## Choosing among crystals that contain aluminium by band gap

Exercise: which of 8 crystals that contain aluminium has a band gap of 5.81 eV, within 0.10 eV? The band gap is calculated with mBJ in VASP, one candidate at a time. The crystal structures were relaxed beforehand with r2SCAN. The mean atomic mass is known in advance for each crystal. Here are the values.

| candidate | structure | mean atomic mass (u) |
|---|---|---|
| Zn2AlAgTe4 | I-42m | 97.0 |
| Zr2Al2O7 | C2/m | 31.7 |
| Li2AlInTe4 | I-4 | 83.3 |
| TaAlO4 | Cmmm | 45.3 |
| La2ScAlS6 | P4/mmm | 54.2 |
| ScZn4AlO7 | P6_3/mmc | 34.3 |
| ZrAl2O5 | Cmcm | 28.1 |
| YSc2AlO6 | P-6m2 | 30.2 |

To choose, we look at earlier results for crystals that contain aluminium. There, a smaller band gap mostly goes with a higher mean atomic mass.

We start with YSc2AlO6. The result is 5.23 eV. This is too low. So we pick a crystal with a lower mean atomic mass: ZrAl2O5, with 28.1 u. It gives 5.82 eV. This crystal meets the target of 5.81 eV. We stop after two runs.